**Biaxial strain in the (10-10) plane as a control on the in-plane stress of SrGaSiH (P3m1)**

We ask at which biaxial strain in the (10-10) plane the in-plane stress of SrGaSiH (P3m1) reaches -1.31 GPa, within 0.30 GPa, and answer with rev-vdW-DF2 calculations in VASP. Here the calculation accepts only a few settings, namely -2.4, -1.2, +1.2 and +2.4 %.

A first calculation at +1.2 % gives 1.28 GPa. So far the result is too high. We know that more stretching needs more tensile stress. This points us to -1.2 %, and the run there gives -1.41 GPa. The result matches -1.31 GPa within the tolerance, which ends the search. If we interpolate between the runs, exactly -1.31 GPa lies at about -1.11 %.